**Strain along [001] under uniaxial stress needed for a given density in GaAlN2 (P-4m2)**

The aim is to find the strain along [001] under uniaxial stress at which GaAlN2 (P-4m2) has a density of 4.722 g/cm³, within 0.004 g/cm³. Method: revTPSS in VASP 6.6.1. The search is limited to -3, -1.5, 0, +1.5 and +3 %, as runs at other settings are not possible.

The first run, at +3 %, gives 4.660 g/cm³.
The current value is too low. It is known that stretching a crystal usually lowers its density. This points to +1.5 %, and the run there gives 4.681 g/cm³.
The last two results, joined by a straight line, hit the target at about -1.4 %. A run at -1.5 %, the nearest setting, gives 4.721 g/cm³.
This meets the target of 4.722 g/cm³ within the tolerance, and the search ends after three runs.